Finding the shear strain between [001] and [010] that gives Zn2Si2Te3S3 (C2/m) its wanted mean nearest-neighbour distance

For Zn2Si2Te3S3 (C2/m), we search for the shear strain between [001] and [010] that brings the mean nearest-neighbour distance to 2.4298 Å, within 0.0006 Å. Each run uses PBEsol in SIESTA. Only the settings 0, +1.5, +3 and +4.5 % are available for a run, and the search stays within them.

The first run, at 0 %, gives 2.4413 Å.

The search starts at the end of the available range, but the value there is too high. As a result, every remaining candidate lies on one side, and +3 % comes next. It yields 2.4347 Å.

From a straight line through the last two points, the target lies at about +5.2 %. The nearest setting, +4.5 %, gives 2.4295 Å.

The result falls within the tolerance, which completes the search.